Among 14 films that contain platinum, we look for one whose density of states near the Fermi level is 0.288 states/eV per atom, allowing 0.040 states/eV per atom. Each candidate's density of states near the Fermi level is calculated in turn using PBE in CP2K.

Each candidate has already had its mean nearest-neighbour distance calculated, and these earlier results are summarised below.

| candidate | crystal structure | film | mean nearest-neighbour distance (Å) |
|---|---|---|---|
| PtGe(100) | Pnma | 11.6 Å | 2.52 |
| CoPtSi4(101) | P4/mmm | 12.8 Å | 2.35 |
| Pt2SiGe(010) | P2_1/m | 5.5 Å | 2.44 |
| NiPtSi2(110) | P4mm | 4.6 Å | 2.36 |
| PdPtSi(100) | I-4m2 | 10.1 Å | 2.45 |
| NiPtW(010) | Imm2 | 7.5 Å | 2.60 |
| PtGe2(010) | Pnnm | 12.4 Å | 2.52 |
| NiPtGe2(100) | Pmn2_1 | 5.5 Å | 2.42 |
| Hf2Ti2PtSi6Ge(100) | – | 9 Å, Pt at the surface | 2.55 |
| Ni3Pd5Pt2Ge10(100) | – | 9 Å, Pt at the surface | 2.47 |
| PdPtGe2(100) | Pmn2_1 | 9.1 Å | 2.50 |
| VPt2(001) | Immm | 12.6 Å | 2.71 |
| Al3Pt2(10-10) | – | 11 Å, Al at the surface | 2.49 |
| NiPtRu2(110) | P4mm | 5.7 Å | 2.57 |

To decide which candidate to try, we rely on earlier results for films that contain platinum, in which those with a larger mean nearest-neighbour distance mostly also have a higher density of states near the Fermi level.

Beginning with PdPtSi(100), we find a density of states near the Fermi level of 0.378 states/eV per atom. The value is too high. A smaller mean nearest-neighbour distance should help, so we take NiPtGe2(100), whose mean nearest-neighbour distance is 2.42 Å, and obtain 0.593 states/eV per atom. Contrary to the rule of thumb, NiPtGe2(100) takes us further from the target. The mean nearest-neighbour distance evidently does not decide everything, and we go on from here. Since the result is above the target, we turn to a crystal with a smaller mean nearest-neighbour distance, namely CoPtSi4(101) (2.35 Å). It gives 0.273 states/eV per atom. This crystal satisfies the target of 0.288 states/eV per atom, which ends the search.